## Tuning the density of Ga3SbP2 (I-4m2) by biaxial strain in the (110) plane

Which biaxial strain in the (110) plane gives Ga3SbP2 (I-4m2) a density of 4.79 g/cm³, within 0.01 g/cm³? This is determined with PBEsol in Quantum ESPRESSO. No settings other than -4.5, -3, -1.5 and 0 % are available for runs.

First run at -1.5 %: 4.88 g/cm³. The current value is too high. It is known that stretching a crystal usually lowers its density. The next setting is therefore 0 %, giving 4.79 g/cm³. This is within the tolerance. The search is complete after two runs.